# Setting biaxial strain in the (001) plane to reach a chosen strain normal to the plane in Ni2PdIrSi2Ge2 (Pm)

This brief records a search for the biaxial strain in the (001) plane that brings the strain normal to the plane of Ni2PdIrSi2Ge2 (Pm) to -0.628 %, to within 0.200 %, using PET-OMat-S as implemented in UPET 0.3.1. The admissible settings are limited to -1.5, -0.75, +0.75 and +1.5 %.

The search begins at -1.5 %, which gives 1.881 %.

At this stage the result is too high. It is known that a crystal that is stretched in a plane usually gets thinner across it. The search therefore moves to -0.75 %, where the value is 0.966 %.

On a linear estimate from the last two runs, about +0.56 % is required. The run at +0.75 %, closest to this, gives -0.744 %.

With this result inside the tolerance, the search stops.